The aim here is to find the biaxial strain in the (0001) plane at which the density of SrCu5 (P6/mmm) reaches 7.589 g/cm³, to within 0.010 g/cm³. This was done with calculations using PBEsol in SIESTA. The calculations were limited to the settings -3, -2, -1 and 0 %. Any answer therefore refers to one of these values rather than to a point in between.

A first run was made at 0 %, and the result is 7.331 g/cm³. It is known that stretching a crystal usually lowers its density. As the result up to this point was too low, this pointed towards -2 %, which gave 7.493 g/cm³. The last two runs, joined by a straight line, point to about -3.2 %. At -3 %, the closest setting to that, the value is 7.588 g/cm³. As this falls within the tolerance, no further runs were needed.

The following table brings together all of the runs, listed in the order they were completed.

```
strain (%),density (g/cm³)
0,7.331
-2,7.493
-3,7.588
```